For TiAsCl (P3m1), the band gap should reach 0.803 eV, within 0.010 eV. The biaxial strain in the (0001) plane needed is found with PBE+D3(BJ) in GPAW 26.7.0. Calculations are available only at 0, +1, +2 and +3 %.

The first run, at +1 %, gives 0.632 eV.

Too low, but a single run gives no direction. A second run at 0 % gives 0.516 eV.

Since the last step went the wrong way, +2 %, on the other side, comes next and gives 0.731 eV.

A linear estimate from the last two runs puts the target near +2.7 %. The closest available setting is +3 %, which gives 0.798 eV.

This meets the target: at +3 % the value is 0.798 eV, found after four runs.

The following table gives every run in the sequence in which it was carried out.

\begin{tabular}{lr}
\hline
strain (\%) & band gap (eV) \\
\hline
1 & 0.632 \\
0 & 0.516 \\
2 & 0.731 \\
3 & 0.798 \\
\hline
\end{tabular}